Which of 10 crystals that contain carbon has a density of 8.2 g/cm³, to within 0.4 g/cm³? We calculate the density for one candidate at a time, using MACE-MPA-0 in MACE 0.3.16. The table below lists the mean atomic mass of each candidate, which is already known.

| candidate | structure | mean atomic mass (u) |
|---|---|---|
| VSi4C5 | R3m | 22.33 |
| V4ZnC3 | P6_3/mmc | 38.15 |
| Zr4C3N | Pm-3m | 51.87 |
| HfSiSnC | P3m1 | 84.32 |
| Zr3HfC4 | Cmmm | 62.53 |
| HfSi3Ge2C2 | P3m1 | 54.00 |
| Hf4CN3 | I4/mmm | 96.00 |
| Nb4CN3 | Cmm2 | 53.21 |
| Na2SnPCO7 | P2_1/m | 26.64 |
| Ta8C5 | R-3m | 115.97 |

We can use earlier results for crystals that contain carbon here: those with a higher mean atomic mass mostly have a higher density, so this guides the choice.

We begin with Ta8C5, which gives a density of 14.8 g/cm³. The result is above the target, so the next candidate should have a lower mean atomic mass. We choose Zr3HfC4, with 62.53 u, and get 7.9 g/cm³. This is within the tolerance, so this crystal is the one we were looking for.